# Finding a target Debye temperature among crystals that contain germanium

It is to be determined which of 12 crystals that contain germanium reaches a Debye temperature of 499 K, with a tolerance of 20 K. The calculations are run one candidate at a time in SIESTA, with PBEsol.

The candidates are listed with their known mean atomic mass.

| candidate | structure | mean atomic mass (u) |
|---|---|---|
| Ge2SeS | P4/mmm | 64.07 |
| Ca3GeO | Pm-3m | 41.77 |
| GeS2 | I-42d | 45.58 |
| GeTe | R3m | 100.11 |
| Ca3GeN | Pm-3m | 41.37 |
| Si4Ge3C | P-43m | 42.78 |
| Ti2NiPtGe2 | P-4m2 | 82.46 |
| MgCdGe | half-Heusler | 69.78 |
| MgGeN2 | R-3m | 31.24 |
| Ge2SiN4 | spinel | 32.77 |
| Ca6SiGeO2 | Fm-3m | 37.32 |
| Ga4SiGeSe2 | I-4 | 67.19 |

Among crystals that contain germanium, a higher mean atomic mass has mostly been found together with a lower Debye temperature in earlier results. The choice of the next candidate was guided by this. The search is started with GeS2. Its Debye temperature is found to be 243 K. Since the value is too low, a lower mean atomic mass is looked for. Ge2SiN4 (32.77 u) is chosen and gives 903 K. The linear estimate from the last two results is a mean atomic mass of about 40.61 u. The remaining candidate nearest to that is Ca3GeN, at 41.37 u, and it gave 434 K. The value lies below the target, and a candidate with a lower mean atomic mass is taken: Ca6SiGeO2 (37.32 u), which gives 507 K. This crystal is therefore the one that was sought, and the search ends after four runs.